The goal is a Young's modulus of 212.85 GPa, within 10.00 GPa, found among 11 crystals of four elements. The Young's modulus of each candidate is calculated in turn with SevenNet-l3i5 in SevenNet. For reference, the table below gives the formation energy of the candidates, taken from earlier calculations.

```
candidate,formation energy (eV/atom)
MgZnCdSe3 (P3m1),-0.846
Na2TaNbO6 (P4/m),-2.526
MgZn8SnO10 (P-4),-1.477
InCoAu2Bi (P3m1),0.169
ZrHf2TiN4 (P4mm),-1.745
Zr2V2SiGe (P4mm),-0.726
La2AlRuO6 (R-3),-2.684
NiPd2Pt2Ge (Pmmm),-0.120
ZrHfTi2N4 (C2/m),-1.733
K2TaBiO6 (Fm-3m),-1.871
GaInCu2O5 (P6_3/mmc),-1.111
```

We can use a trend seen before in crystals of four elements: a higher formation energy mostly comes with a lower Young's modulus. It points to the next candidate.

The search opens with GaInCu2O5, whose Young's modulus is 82.01 GPa. The value falls short, so we pick Na2TaNbO6, with a lower formation energy of −2.526 eV/atom. Its result is 233.47 GPa. That is too high, so next is a crystal with a higher formation energy. This is K2TaBiO6, at −1.871 eV/atom, and it gives 211.14 GPa. So the answer is K2TaBiO6, with 211.14 GPa against a target of 212.85 GPa.